# Selecting crystals of space group P3m1 by elastic constant C11

Calculations with PET-OMat-S in UPET, done one candidate at a time, are used to find which of 9 crystals of space group P3m1 has an elastic constant C11 of 124.3 GPa within 10.0 GPa. Earlier calculations give the volume per atom of each candidate, as listed below.

| candidate | volume per atom (Å³) |
|---|---|
| Ca2MgCdO4 | 15.42 |
| Zn5Hg3Se8 | 26.19 |
| AgRhIr2 | 15.11 |
| Si2GeSn2Pb | 29.74 |
| Cu6TeS5 | 18.71 |
| Zr2HfTaNb2N6 | 11.45 |
| TiTaVC3 | 10.17 |
| Ta3GeSn2 | 23.29 |
| MnCdTeSe | 24.39 |

Within crystals of space group P3m1, earlier results link a larger volume per atom to a lower elastic constant C11 in most cases, which guides the choice of candidates.

For Zr2HfTaNb2N6, the first candidate, the calculation gives 397.4 GPa.

Since the result exceeds the target, Ta3GeSn2 follows, its volume per atom being larger at 23.29 Å³. The result is 125.7 GPa.

This is the crystal the search was looking for, found after two runs.